### Setting the strain along [001] under uniaxial stress to reach a chosen transverse strain in Al3Co2Ag2 (Cm)

At which strain along [001] under uniaxial stress does the transverse strain of Al3Co2Ag2 (Cm) come to 0.57 %? We accept results within 0.06 %. The calculations use PBE in VASP 6.6.1. The runs are limited to -2, -1, +1 and +2 %.

The first run is at +1 %. It gives -0.31 %.

The value so far is too low. We know that a crystal that is stretched in one direction usually shrinks across it. So the next run used -1 %. It gave 0.30 %.

Fitting a straight line to the last two runs, we expect the target at about -1.9 %. We run at -2 %, as close as we can get. The result is 0.58 %.

This is within the tolerance of the target, so the search ends.